The aim is to find the thickness of a film with (001) faces at which the electron affinity of HfO2 (P2_1/c) comes to 3.08 eV, within 0.02 eV, using r2SCAN calculations in the unnamed code. Calculations can be carried out only at the following settings: 5.2, 7.9, 10.5 and 13.1 Å.

At 7.9 Å, the first run gives 2.74 eV. The result lies below the target, but one run cannot tell which way to move. At 10.5 Å, the second run gives 2.76 eV. Since the last step was too small, the next run goes further, to 13.1 Å, and gives 3.09 eV. After three runs, the search ends at 13.1 Å, where the result of 3.09 eV meets the target of 3.08 eV.